Among 10 crystals of space group P-4m2, the workflow searches for one with a volume per atom of 29.134 Å³ within 0.800 Å³. The volume per atom is obtained from TPSS calculations in VASP, one candidate at a time. The search is guided by the mean atomic mass, which is known for each candidate and listed here.

```
candidate  mean atomic mass (u)
YGaN2                      46.7
ScInN2                     46.9
SnC3                       38.7
In2PN                      68.7
GaAlSb2                    85.1
AlBN2                      16.5
ZrHfN2F2                   56.0
GaAlP2                     39.7
Ga2SbAs                    84.0
SiSn2Pb                   118.2
```

Previous results for crystals of space group P-4m2 point to a common trend, in which candidates with a higher mean atomic mass mostly have a larger volume per atom. This trend is used to pick the next candidate.

The first crystal to be calculated is GaAlP2, and the result is 20.647 Å³. The result is below the target. The search therefore moves to a crystal with a higher mean atomic mass, In2PN (68.7 u), which gives 20.647 Å³. To bring the value up, the next candidate should have a higher mean atomic mass. The choice is GaAlSb2, at 85.1 u, which gives 29.660 Å³. This value matches 29.134 Å³ within the tolerance, so this crystal is the one that was looked for.